At which biaxial strain in its plane does the minimum direct gap of MoSe2 (single layer) reach 1.30 eV, within 0.02 eV? Calculations with PBEsol in PySCF 2.15.1 are used to find it. The available settings are 0, +1, +2 and +3 %, and runs at any other setting are not possible.

A first calculation at +2 % yields 1.40 eV. Since one run cannot show the direction, and the value is above the target, the next run is at +3 %. It yields 1.30 eV. That meets the target of 1.30 eV. Search complete.